We look for a crystal with an electron affinity of 3.47 eV, give or take 0.09 eV, among 11 films that contain chlorine. Each candidate is calculated in turn with PBE in Quantum ESPRESSO.

From earlier calculations, the band gap of each candidate is already known. The values are listed below.

```
candidate,crystal structure,film,band gap (eV)
GaCuAsCl(010),Cc,3.9 Å,2.2
K2NaCl3(11-20),P-3m1,8.6 Å,4.4
Cs2LiCl3(110),Cmcm,12.6 Å,4.3
NaLiCl2O8(010),Amm2,6.8 Å,5.5
Ca2ClF3(010),–,"8 Å, Cl at the surface",3.5
Sr2ClF3(11-20),R3m,6.3 Å,4.7
CsClO3(100),Pmn2_1,9.8 Å,5.1
Ca2NCl(11-20),P-3m1,7.2 Å,0.9
NaCuCl2(11-20),P3m1,6.1 Å,2.2
AgCl(001),rock salt,11.2 Å,1.1
CsK3Cl4(11-20),R-3m,9.2 Å,4.3
```

In films that contain chlorine, as earlier results show, the electron affinity mostly decreases as the band gap becomes larger. This served as our guide in the search. Our first candidate, CsClO3(100), gives an electron affinity of 1.11 eV. Since the value is too low, the next choice is GaCuAsCl(010), with a smaller band gap of 2.2 eV. Its result is 3.46 eV. This crystal therefore meets the requirement, which completes the search after two runs.